For Si7C (P-4m2), the task is to find the strain along [110] under uniaxial stress at which the transverse strain comes to 0.4 %, give or take 0.1 %. The runs were done with PBEsol in VASP. Since the calculations can only be done at -3, -1.5, +1.5 and +3 %, the question really comes down to which of these settings gets closest.

The first run, at +1.5 %, gives -0.4 %.

The current result is too low, and a crystal that is stretched in one direction usually shrinks across it. Putting those two together, the next setting to try was -3 %. It gave 0.9 %.

Drawing a straight line through the last two results puts the target at roughly -1.3 %. The closest setting I could use is -1.5 %, and it gives 0.4 %.

This is close enough to the target of 0.4 %, and the search ends after three runs.